## Finding a target minimum direct gap among crystals of space group P-3m1

Calculations with HSE06 in VASP, done one candidate at a time, were used to find which of 8 crystals of space group P-3m1 has a minimum direct gap of 3.463 eV, within 0.100 eV. Before these calculations, all crystal structures were relaxed with PBEsol. Known beforehand for each candidate is its mean atomic mass:

| candidate | mean atomic mass (u) |
|---|---|
| Rb4TiPtCl12 | 56.12 |
| Y2Ge2Te5 | 106.79 |
| Na2CuBr3 | 58.21 |
| K2Al2Sb2O7 | 37.51 |
| Cs2HfF6 | 62.03 |
| K2PtC2 | 59.46 |
| SnPb2Te2S | 136.73 |
| SrMg2Bi2 | 110.84 |

For crystals of space group P-3m1, previous results show a trend: higher mean atomic mass, mostly smaller minimum direct gap. The choice of candidates follows it.

I started with SnPb2Te2S. Result: 0.589 eV.

That is below target. Next is Y2Ge2Te5, with a lower mean atomic mass of 106.79 u. Result: 1.260 eV.

Too low. Moving to a lower mean atomic mass, I ran Cs2HfF6 (mean atomic mass 62.03 u) and got 9.691 eV.

Nothing found. Going by the data collected and the rule the search follows, the window for mean atomic mass is 62.03 u to 106.79 u, and no remaining candidate sits inside it. The nearest value came from Y2Ge2Te5: 1.260 eV.